Screening crystals of two elements for a wanted mean nearest-neighbour distance

We are looking for a crystal among 10 crystals of two elements with a mean nearest-neighbour distance of 2.05 Å, give or take 0.03 Å. Each candidate is calculated in turn with r2SCAN+D3(BJ) in GPAW. Here are the candidates with their known mean atomic mass:

```
candidate	structure	mean atomic mass (u)
CuCl2	P4/mmm	44.8
ZnSe	P4/nmm	72.2
AsS	zinc blende	53.5
Li3N	P6/mmm	8.7
TaS2	R3m	81.7
HfBr4	P-43m	99.6
CdTe	P3_121	120.0
AlN	NiAs type	20.5
AlSb	I-4m2	74.4
AsS	P-3m1	53.5
```

Earlier results for crystals of two elements show that those with a higher mean atomic mass mostly have a larger mean nearest-neighbour distance. We use that to pick the next candidate.

Starting with HfBr4, we get 2.45 Å.

The result is above the target, so we move to a lower mean atomic mass and try AsS (P-3m1), at 53.5 u. It gives 2.51 Å.

AsS (P-3m1) does not follow the rule of thumb: its result moved away from the target. So the mean atomic mass is not everything, and we continue. To bring the value down, we choose a crystal with a lower mean atomic mass, namely Li3N (8.7 u). The result is 2.00 Å.

From the last two results, a straight line suggests a mean atomic mass of about 13.1 u. Among the remaining crystals, AlN with 20.5 u is closest. It gives 2.03 Å.

This is close enough to the target of 2.05 Å, so the search ends with this crystal after four runs.